**AlCu (WC type): adjusting the strain along [0001] under uniaxial stress to reach a set maximum zone-centre phonon frequency without LO shift**

For AlCu (WC type), we look for the strain along [0001] under uniaxial stress at which the maximum zone-centre phonon frequency without LO shift comes to 313 cm⁻¹, allowing a deviation of 1 cm⁻¹. Each run uses PBE in VASP. Calculations are available only at the following settings: -2.25, -1.5, -0.75 and 0 %.

At 0 %, the first result is 301 cm⁻¹. Here the first result is too low, and it came from an extreme setting. That leaves settings on one side only. Taking −0.75 % next, we obtain 307 cm⁻¹. From a linear estimate based on the last two results, the target lies near −1.50 %. At −1.5 %, the closest setting, the result is 313 cm⁻¹. Since this result is within the tolerance of the target, no further run is needed.